Looking through crystals of three elements for a given effective hole mass

The task is to find, among 12 crystals of three elements, one with an effective hole mass of 1.76 mₑ (within 0.07 mₑ). Candidates are calculated one by one using LDA in SIESTA. The geometries used here had been relaxed with PBE first.

We have the band gap for all candidates from earlier calculations. They are listed here.

```
candidate,band gap (eV)
Sc3AlO6 (Cm),3.53
HfCdO3 (Cm),1.95
KLiS2 (P3m1),0.95
Sc2ZnO4 (spinel),2.93
GaIn2P3 (Cmc2_1),0.66
Hf3Ge3N8 (P-6),1.39
Al3InO6 (R32),3.37
ZnSiN2 (R3m),0.78
ZnIn2Se4 (I-42m),0.65
SnSiO4 (I4_1md),1.86
SrHfO3 (P4/mbm),3.46
ZrHfO4 (Pc),3.71
```

For crystals of three elements, the band gap and the effective hole mass have mostly risen together in earlier results. So we pick candidates with that in mind.

First up is ZnSiN2, with an effective hole mass of 0.59 mₑ. The last result sits below the target. Next comes Sc2ZnO4, with its larger band gap of 2.93 eV, and it gives 0.96 mₑ. That is too low, so next is a crystal with a larger band gap. This is ZrHfO4, at 3.71 eV, and it gives 1.77 mₑ. Found it after three runs. The search ends.